Which of 16 crystals that contain molybdenum has a Young's modulus of 104 GPa, within 2 GPa? To find out, we run rVV10 calculations in the unnamed plane-wave code, one candidate per run. Earlier calculations have the volume per atom for all the candidates, listed below.

| candidate | structure | volume per atom (Å³) |
|---|---|---|
| NbMoS4 | C2/m | 19.308 |
| MoSe3 | Cmcm | 25.433 |
| WMo3Te8 | Pmm2 | 26.602 |
| MoTe2 | CdI2 type | 26.584 |
| WMo3O12 | Pm | 12.893 |
| MoSe2 | R3m | 21.298 |
| MoSnS4 | P2/m | 21.528 |
| HfMoS4 | P-6m2 | 20.451 |
| TiMo3Te8 | P-6m2 | 27.006 |
| Mo4TeS7 | P3m1 | 19.409 |
| Mo4Te7Se | P3m1 | 25.874 |
| WMoTe4 | Pmmn | 26.614 |
| MoO3 | Pnma | 12.924 |
| MoTeSe | P6_3mc | 23.784 |
| WMoS4 | P-3m1 | 18.570 |
| WMoTe2Se2 | P-6m2 | 23.852 |

Here is what guides the choice: among crystals that contain molybdenum, a larger volume per atom mostly goes with a lower Young's modulus, going by earlier results.

First up is WMo3Te8, at 66 GPa.

Below the target. Next is WMoS4, whose volume per atom is smaller at 18.570 Å³, giving 93 GPa.

This undershoots. The search turns to MoO3, whose volume per atom is smaller at 12.924 Å³. The result is 104 GPa.

That matches 104 GPa, so the search ends here after three runs.